Goal: find the pressure at which AlCo (CsCl type) has a Fermi velocity of 3.49 ×10⁵ m/s, within 0.02 ×10⁵ m/s. We use r2SCAN calculations in the unnamed plane-wave code. Values are available at 0, 5, 10 and 15 GPa. Other settings have no entries.

The first run, at 0 GPa, gives 3.26 ×10⁵ m/s. The first run used a setting at one end of the range. Its result was too low. Only settings on one side are left. The next run uses 10 GPa and gives 3.49 ×10⁵ m/s. The result is within the tolerance, so no further run is needed.